This search targets a maximum zone-centre phonon frequency without LO shift of 294 cm⁻¹, within 10 cm⁻¹, among 15 crystals of space group C2. Each candidate is calculated separately with PET-OMat-S in UPET 0.3.1. Known values of mean atomic mass for the candidates are as follows.

```
candidate	mean atomic mass (u)
AlGa2In3P6	58
TiTaSi3Ge	64
Ti2TaAl2W3	110
Al2GaIn2Sb5	96
TiMoSi3Ge	50
NaGaP2S7	34
Mg3Zn3Ga4N8	37
YSc2In3N6	51
TaNbP2	84
Si5Ge7	54
Ge4Se5S3	65
YSc2B3N6	25
Al2GaIn5S8	60
HfTi3Si4Ge4	60
Ga2In4As5N	82
```

Among crystals of space group C2, previous calculations indicate that those with a higher mean atomic mass tend to have a lower maximum zone-centre phonon frequency without LO shift. The search uses this trend. For Mg3Zn3Ga4N8, the first candidate, the maximum zone-centre phonon frequency without LO shift comes out as 633 cm⁻¹. Since the value lies above the target, we choose Al2GaIn5S8, a crystal with a higher mean atomic mass (60 u). It returns 428 cm⁻¹. The last two results, joined by a straight line, point to a mean atomic mass of roughly 75 u. Ga2In4As5N, with 82 u, is nearest among those left and returns 430 cm⁻¹. Against expectation, the value for Ga2In4As5N moved away from the target, showing that mean atomic mass is not all that counts. To lower the result, the search moves to a higher mean atomic mass with TaNbP2 (84 u), which gives 400 cm⁻¹. The result exceeds the target. We turn to Al2GaIn2Sb5, whose mean atomic mass is higher at 96 u, and obtain 290 cm⁻¹. With the target of 294 cm⁻¹ met, this crystal is the one sought, found after five runs.